The question considered here is the strain along [1-100] under uniaxial stress at which Al2GaInO6 (R3) attains a density of 5.42 g/cm³, with a tolerance of 0.01 g/cm³. Calculations with PBE, carried out in the unnamed plane-wave code, are used to answer it. Calculations are available only at 0, +1.5, +3 and +4.5 %.

Starting at 0 %, the calculation gives 5.49 g/cm³. Because stretching a crystal usually lowers its density, a value that is too high points to +1.5 % as the next setting. This run gives 5.46 g/cm³. On a linear estimate from the last two points, the target would be met at about +3.5 %. A run at +3 %, the nearest setting available, gives 5.42 g/cm³. This is within the tolerance of the target, and the search ends here.

The following table gives all runs in the order in which they were made.

```json
[
  {"strain (%)": 0, "density (g/cm³)": 5.49},
  {"strain (%)": 1.5, "density (g/cm³)": 5.46},
  {"strain (%)": 3, "density (g/cm³)": 5.42}
]
```